The mean nearest-neighbour distance of HfO2 (rutile) depends on the pressure. Using MACE-MPA-0+D3(BJ) in MACE, we search for the setting that brings it to 2.0647 Å, within 0.0020 Å. Each run must use one of the following settings: 0, 3, 6 and 12 GPa.

The run at 3 GPa serves as a starting point and gives 2.0767 Å. It is known that pressure usually brings the atoms closer together. With the present value too high, the search therefore continues with 12 GPa, and the result is 2.0442 Å.

A linear estimate from the last two runs places the target near 6.3 GPa. We therefore run at 6 GPa, the closest setting available, and obtain 2.0651 Å. This result lies within the tolerance of the target, and the search ends here.